This report covers a search among 14 germanium-doped crystals for a substitution energy of -0.890 eV within 0.200 eV. Each candidate is calculated separately with MACE-MPA-0 in MACE 0.3.16.

Earlier calculations give the following values of change in volume per atom for the candidates.

```
candidate  crystal structure                                                                defect  change in volume (%)
Ga2InN3                 P3m1                                            Ge-doped, cell of 24 atoms                  -2.7
AlN                 wurtzite                                            Ge-doped, cell of 48 atoms                   1.0
Nb2AsC              P6_3/mmc                                            Ge-doped, cell of 32 atoms                   0.0
Ti2SnC              P6_3/mmc  Ge-doped, +1.6% biaxial strain in the (0001) plane, cell of 32 atoms                  -0.7
Nb3In                  Pm-3n                                            Ge-doped, cell of 32 atoms                  -1.2
Mg2InPN4              Pmn2_1                                            Ge-doped, cell of 64 atoms                  -1.1
GaCo3               P6_3/mmc                                            Ge-doped, cell of 24 atoms                  -0.1
HfSiSn2O8               C2/m                                            Ge-doped, cell of 36 atoms                  -2.1
AlGa7As8                  Pm                                            Ge-doped, cell of 32 atoms                   0.3
ScAl2InO6                 R3                                            Ge-doped, cell of 40 atoms                   0.5
Co3RuSi4                  R3                                            Ge-doped, cell of 32 atoms                   0.8
In4SbP3                P-43m                                            Ge-doped, cell of 32 atoms                  -1.2
ZrTa4C5                 I4/m                                            Ge-doped, cell of 30 atoms                   3.4
Ga3AlN4                 P3m1                                            Ge-doped, cell of 32 atoms                   4.9
```

Earlier results for germanium-doped crystals show that those with a larger change in volume per atom mostly have a higher substitution energy. This guides the choice of candidates. First candidate: Ge-doped AlN. Calculated substitution energy: 3.039 eV. Above target. The next candidate, Ge-doped Ga2InN3, has a smaller change in volume per atom of -2.7 % and returns -0.820 eV. That matches the target of -0.890 eV, so this crystal is the one sought. The search is complete after two runs.